There are 10 crystals that contain lead to choose from. The aim is a Young's modulus of 75.69 GPa, within 7.00 GPa. Candidates are calculated one after the other with optB88-vdW in VASP. The following table lists the mean nearest-neighbour distance of the candidates. Each value is taken from earlier calculations.

| candidate | structure | mean nearest-neighbour distance (Å) |
|---|---|---|
| SnPbO3 | cubic perovskite | 2.222 |
| Pb2TeSe | R-3m | 3.151 |
| Ca3PbO | Pm-3m | 2.615 |
| YPb3 | Cu3Au type | 3.450 |
| HfPbO3 | cubic perovskite | 2.239 |
| PbZrO3 | cubic perovskite | 2.258 |
| PbTiO3 | cubic perovskite | 2.138 |
| Ba3PbO | Pm-3m | 2.981 |
| Pb3SeS2 | P-3m1 | 3.013 |
| Sr3PbO | Pm-3m | 2.794 |

Earlier results for crystals that contain lead help here. In them, mean nearest-neighbour distance and Young's modulus mostly move in opposite directions. The choice of candidate follows from this. The first crystal tried is HfPbO3. The result is 233.95 GPa. The value is too high. We therefore choose a crystal with a larger mean nearest-neighbour distance. That crystal is Pb2TeSe, with 3.151 Å. It gives 66.55 GPa. The last two results define a straight line. That line reaches the target at a mean nearest-neighbour distance of about 3.101 Å. Of the candidates left, Pb3SeS2 is nearest (3.013 Å). It yields 77.52 GPa. The value meets the target of 75.69 GPa. The search ends with this crystal.